# Finding the pressure that gives La2AuSi3Ge3 (Amm2) a desired lattice parameter a

Here the question is at which pressure the lattice parameter a of La2AuSi3Ge3 (Amm2) comes to 4.213 Å (within 0.004 Å). Calculations with PBE in SIESTA provide the answer. Runs are available at 0, 1, 2 and 4 GPa and at no other settings.

Our first calculation was done at 1 GPa. It yields 4.230 Å. The value so far is too high. Since pressure usually shortens the lattice parameters, the next run moved to 2 GPa, which gave 4.210 Å. This meets the target of 4.213 Å within the tolerance, which concludes the search. By interpolation between the runs, the setting for exactly 4.213 Å is about 1.85 GPa.